Selection of films that contain aluminium by electron affinity

To find which of 9 films that contain aluminium came to an electron affinity of 4.53 eV, within 0.09 eV, candidates were calculated singly in SIESTA 5.4.2 with revPBE. All crystals were taken in structures that had already been relaxed with PBE.

The band gap of each candidate, known from earlier calculations, was as follows.

\begin{tabular}{lrrr}
\hline
candidate & crystal structure & film & band gap (eV) \\
\hline
NbAlO4(100) & C2/m & 11.7 Å & 3.24 \\
Al4GaAs2P3(100) & Imm2 & 7.9 Å & 1.39 \\
Al3GaPN3(11-20) & P3m1 & 8.3 Å & 0.75 \\
Al2O3(0001) & R-3c & 6.6 Å & 5.03 \\
Al2Ga3P5(11-20) & R3m & 3.9 Å & 2.12 \\
CaAl2SiPb(11-20) & P3m1 & 8.7 Å & 0.23 \\
Al2GaAs3(100) & I-4m2 & 8.1 Å & 1.20 \\
LiAlO2(11-20) & R-3m & 8.5 Å & 3.67 \\
Al4InSb5(11-20) & R3m & 6.7 Å & 0.15 \\
\hline
\end{tabular}

The choice of candidates followed earlier results for films that contain aluminium, in which a larger band gap mostly came with a smaller electron affinity. The calculation for Al2O3(0001), the starting candidate, gave 1.83 eV. Since the value fell short of the target, the next candidate was Al4InSb5(11-20), with a smaller band gap of 0.15 eV. Its result was 4.48 eV. This crystal matched the target of 4.53 eV, and the search was ended after two runs.